Calculations with PET-MAD-S 1.6+D3(BJ), carried out in UPET, are used to find the biaxial strain in the (100) plane at which WSeS (Cm) has an in-plane stress of 4.4 GPa, to within 0.4 GPa. At settings other than -1.6, -0.8, +0.8 and +1.6 %, no runs could be done.

The first run, at -1.6 %, gives -4.6 GPa. It is known that more stretching needs more tensile stress. With the current value too low, the search therefore moves to -0.8 %, where the result is -2.3 GPa. Drawing a straight line through the two most recent results gives an estimate of about +1.53 %. At the nearest available setting, +1.6 %, the value is 4.2 GPa. The result therefore agrees with the target of 4.4 GPa within the tolerance, and no further run is needed.